Task: find the pressure at which Sb4Te3S3 (C2/m) has a lattice parameter b of 4.02 Å, give or take 0.01 Å. Each run uses PET-OMat-S+D3(BJ) in UPET. Runs are only possible at 0, 1, 2 and 3 GPa.

We start at 0 GPa. The result is 4.08 Å.

The current value is too high. It is known that pressure usually shortens the lattice parameters. This points towards 2 GPa, which gives 4.02 Å. This is within the tolerance, so the search ends.